Target: volume per atom of 12.25 Å³ for MnIr (P4/mmm), within 0.01 Å³. Setting to vary: strain along [110] under uniaxial stress. Calculations with LDA in VASP. We can compute at -3, -1.5, 0, +1.5 and +3 % and at no other settings.

Run 1, at 0 %, gives 12.18 Å³. The result is too low. From physics, stretching a crystal usually gives it more volume. So the search goes to +3 %. It gives 12.33 Å³.

From a straight line through the last two results: about +1.4 %. Nearest setting, +1.5 %, gives 12.25 Å³. Close enough to 12.25 Å³. Search done after three runs.